Question: at which biaxial strain in the (001) plane does the in-plane stress of YSc4In3N8 (Pm) reach -8.0 GPa, within 0.8 GPa? The answer is obtained from MACE-MPA-0 calculations in MACE 0.3.16. Calculations are available only at -2, -1, +1 and +2 %.

The search begins at +1 % with a result of 3.7 GPa. The result is too high. The next setting, -2 %, was taken on the side indicated by the fact that more stretching needs more tensile stress. It gave -8.3 GPa. This is within the tolerance of the target, and the search ends. The setting for exactly -8.0 GPa, interpolated from the runs, is about -1.92 %.